We sought the biaxial strain in the (001) plane at which the minimum direct gap of Al3SbAs2 (Cm) reaches 1.030 eV, within 0.006 eV, using PBEsol calculations in VASP. The calculations are limited to 0, +1, +2 and +3 %.

We started at 0 % and obtained 0.972 eV. Starting at the limit of the range, the first run gave too low a value. The remaining settings all lie on one side of it. Of these, +2 % comes next. Its run gives 1.089 eV. From the last two runs, a linear estimate puts the target at about +1.0 %. The run at the nearest setting, +1 %, yielded 1.032 eV. This meets the tolerance. In total, the search required three runs.